Searching crystals with the rock-salt structure for a wanted transverse speed of sound

I looked for a crystal among 11 crystals with the rock-salt structure whose transverse speed of sound is 3.9 km/s, allowing 0.1 km/s either way, using LDA in VASP on one candidate at a time. I list the mean nearest-neighbour distance of each candidate here, as known from earlier calculations.

```
candidate,mean nearest-neighbour distance (Å)
ScP,2.6041
SnSe,2.9518
SrSe,3.0674
MgS,2.5663
BaTe,3.4504
ZrC,2.3241
ScSe,2.6750
LiI,2.9060
LaSe,2.9907
NbGe,2.5831
VC,2.0465
```

For crystals with the rock-salt structure, earlier results suggest that the transverse speed of sound is mostly lower when the mean nearest-neighbour distance is larger. I pick the next candidate with this in mind. My first calculation is for ScSe. The result is 3.0 km/s. The value falls short, so the next candidate is MgS, with the smaller mean nearest-neighbour distance of 2.5663 Å. I get 4.6 km/s. Going by a straight line through the last two results, the target lies near a mean nearest-neighbour distance of 2.6139 Å. The closest remaining candidate is ScP, at 2.6041 Å, which gives 4.4 km/s. This entry ends the search. Judging by the computed values and the rule I followed, the target crystal would need a mean nearest-neighbour distance from 2.6041 Å to 2.6750 Å. I could not find an untried candidate within those bounds. Of all results, ScP's 4.4 km/s was the closest.